Here we have 10 crystals of two elements, and we want the one whose bulk modulus is 121 GPa, within 6 GPa. We'll compute bulk modulus candidate by candidate with rigid-ion Morse in LAMMPS.

Here is the volume per atom of each candidate, from earlier calculations:

| candidate | structure | volume per atom (Å³) |
|---|---|---|
| NiO | R-3m | 9.19 |
| MgO | zinc blende | 12.13 |
| MgO | P6_3mc | 12.12 |
| GeO2 | rutile | 9.40 |
| ZnO | P6_3mc | 11.65 |
| SrO | P6_3/mmc | 20.99 |
| SrO | rock salt | 17.03 |
| NiO | rock salt | 9.19 |
| ZnO | wurtzite | 11.63 |
| SnO2 | Pa-3 | 11.11 |

Earlier results for crystals of two elements show that those with a larger volume per atom mostly have a lower bulk modulus. We can use that to guide the choice. Starting with NiO (R-3m), the result is 193 GPa. The value being too high, the search turns to MgO (P6_3mc), which has a larger volume per atom (12.12 Å³). Its calculated value is 122 GPa. So the search stops here: this crystal is the one, found after two runs.